Calculations with MACE-MPA-0 in MACE are made one candidate at a time to find which of 11 sulfur-doped crystals has a substitution energy of 2.0 eV, within 0.1 eV. Earlier calculations give the following values of change in volume per atom for the candidates.

\begin{tabular}{lrrr}
\hline
candidate & crystal structure & defect & change in volume (\%) \\
\hline
In2Ni3Se2 & R-3m & S-doped, cell of 28 atoms & -0.8 \\
Ag3BiTe4 & C2/m & S-doped, cell of 24 atoms & -1.6 \\
AlN & zinc blende & S-doped, cell of 54 atoms & 2.9 \\
Sc3InO & Pm-3m & S-doped, cell of 35 atoms & 3.5 \\
RuO2 & P4\_2/mnm & S-doped, cell of 24 atoms & 2.8 \\
Mg3Br4F2 & I4/mmm & S-doped, cell of 36 atoms & -0.3 \\
SiO2 & P1 & S-doped, cell of 60 atoms & 1.0 \\
Nb4N3 & I4/mmm & S-doped, cell of 35 atoms & 2.8 \\
Ti4CN3 & P4/mmm & S-doped, cell of 32 atoms & 3.3 \\
Hf6CN5 & P-3m1 & S-doped, cell of 36 atoms & 2.3 \\
Mg2ZnCdSe4 & I-42m & S-doped, cell of 32 atoms & -0.9 \\
\hline
\end{tabular}

In earlier results for sulfur-doped crystals, the substitution energy is mostly higher when the change in volume per atom is larger. This relation is used to select the next candidate.

1. For S-doped Ti4CN3, the first candidate, the substitution energy comes out as 2.4 eV.
2. This is above the target, so the next candidate has a smaller change in volume per atom: S-doped RuO2, with a change in volume per atom of 2.8 %. It gives 2.0 eV.

This crystal therefore meets the criterion, and the search stops after two runs.